Which of 10 crystals that contain iron has a formation energy of −0.567 eV/atom, to within 0.060 eV/atom? We calculate the formation energy for one candidate at a time, using PBEsol in VASP. We start from what earlier calculations have already established, namely the mean nearest-neighbour distance of each candidate, given in the table that follows.

| candidate | mean nearest-neighbour distance (Å) |
|---|---|
| FeRu (C2/m) | 2.4892 |
| Fe2CoCu (Pmmm) | 2.4378 |
| FeCoPd2 (P2/m) | 2.6222 |
| Fe2P (Pnma) | 2.1655 |
| Fe3NiP4 (Pm) | 2.1979 |
| MgFeO3 (R-3) | 1.8975 |
| Fe4NiCu2Pt (Amm2) | 2.4969 |
| MnFePb2O6 (P4/mmm) | 2.0671 |
| Fe2CoNi2 (R-3m) | 2.4606 |
| Fe2SbAsS2 (P-1) | 2.2574 |

Among crystals that contain iron, earlier results show that a larger mean nearest-neighbour distance mostly goes with a higher formation energy. This trend helps us decide which candidate to try next.

First we calculate Fe2CoCu and obtain a formation energy of 0.102 eV/atom. This is too high, so we turn to a crystal with a smaller mean nearest-neighbour distance: Fe3NiP4, whose mean nearest-neighbour distance is 2.1979 Å. It gives −0.716 eV/atom. A linear estimate from the last two points places the target at a mean nearest-neighbour distance of roughly 2.2416 Å. We therefore take Fe2SbAsS2 (2.2574 Å), the nearest of those left, and obtain −0.532 eV/atom. This is the crystal we were looking for, and it took three runs to find it.